Selection of a crystal with a given band gap from a set of crystals of space group R3

The task is to identify which of 12 crystals of space group R3 has a band gap of 0.9 eV within 0.2 eV. Candidates are calculated one after another with AM05, using Quantum ESPRESSO. All calculations were performed on structures previously relaxed with PBE. Known values of the mean atomic mass are collected for every candidate in the table below.

```
candidate  mean atomic mass (u)
Li2BiAsO6                  39.4
ScAlGa2O6                  30.7
FeRuBi2O6                  67.1
Ir8Si7Ge                  112.9
ScGaIn2O6                  44.0
Co8Si7Ge                   46.3
LaLuAl2O6                  46.4
K2BiSbO6                   50.5
Y2ScAlO6                   34.6
Fe4Si3Ge                   47.5
AlCuSn2O6                  42.4
InCuSn2O6                  51.2
```

Candidates were chosen with reference to earlier results for crystals of space group R3, which show that a higher mean atomic mass mostly goes with a smaller band gap.

A first calculation is performed for Y2ScAlO6 and yields a band gap of 4.6 eV. With the result above the target, FeRuBi2O6 is selected next for its higher mean atomic mass of 67.1 u. This yields 0.0 eV. The straight line through the latest two results reaches the target near a mean atomic mass of 60.7 u. InCuSn2O6, whose mean atomic mass of 51.2 u is the closest of the remaining candidates, is calculated next and gives 0.0 eV. With the result below the target, AlCuSn2O6 is selected next for its lower mean atomic mass of 42.4 u. This yields 0.0 eV. This result is too low, so a crystal with a lower mean atomic mass is taken next: Li2BiAsO6, with a mean atomic mass of 39.4 u. It gives 1.6 eV. A mean atomic mass between 39.4 u and 42.4 u is indicated by the search rule together with the results obtained so far. Since no untried candidate has a mean atomic mass within these bounds, no further calculations were carried out. The closest result, 1.6 eV, was obtained for Li2BiAsO6.